# Searching crystals of three elements for a target heat capacity at 300 K

The heat capacity at 300 K of 12 crystals of three elements is calculated one by one with PBEsol in VASP 6.6.1 until one comes within 0.3 J/(K·mol of atoms) of 19.7 J/(K·mol of atoms). For each candidate, the volume per atom is already known from earlier calculations and is given below.

| candidate | structure | volume per atom (Å³) |
|---|---|---|
| KCdAs | P4/nmm | 26.921 |
| TaSiAs | P4/nmm | 15.849 |
| Mg4SiPb | P4/mmm | 23.642 |
| ZrTi2C3 | Immm | 10.903 |
| Ca3CdF8 | Pm-3m | 13.279 |
| NiBiSe | P2_13 | 19.387 |
| BaWO4 | I4_1/a | 16.448 |
| GeSnSe4 | I-4 | 28.573 |
| B2PN | P3m1 | 8.692 |
| TiNiSn | half-Heusler | 16.840 |
| Ga2HgS4 | I-4 | 22.197 |
| YZr3B8 | P6/mmm | 10.473 |

Since earlier results for crystals of three elements show a larger volume per atom mostly going with a higher heat capacity at 300 K, the volume per atom is used to guide the choice.

The first candidate is Mg4SiPb, and its heat capacity at 300 K comes out as 23.7 J/(K·mol of atoms). The result lies above the target. The next candidate therefore has a smaller volume per atom: BaWO4, at 16.448 Å³, which gives 19.7 J/(K·mol of atoms). This matches the target of 19.7 J/(K·mol of atoms), so the search stops with this crystal.